The target is a lattice parameter a of 5.786 Å for CaSe (rock salt), with a tolerance of 0.010 Å. The setting to be varied is the pressure. All runs use PBE in CP2K 2026.2. The choice of setting is limited. A run can be made at 0, 2, 4 and 6 GPa only.

The first run, at 0 GPa, gives 5.961 Å. So far the result is too high. It is known that pressure usually shortens the lattice parameters. The search therefore moves to 2 GPa. The value there is 5.885 Å.

Drawing a straight line through the last two points, we expect the target near 4.6 GPa. The run at 4 GPa, the nearest setting, gives 5.819 Å. The value approached the target without reaching it. We therefore go on to 6 GPa, which yields 5.762 Å. The settings 4 GPa and 6 GPa are neighbours, and the target of 5.786 Å lies between their results. Neither result is within the tolerance. The closest is 6 GPa, with 5.762 Å. A straight line between the two results reaches the target at about 5.2 GPa.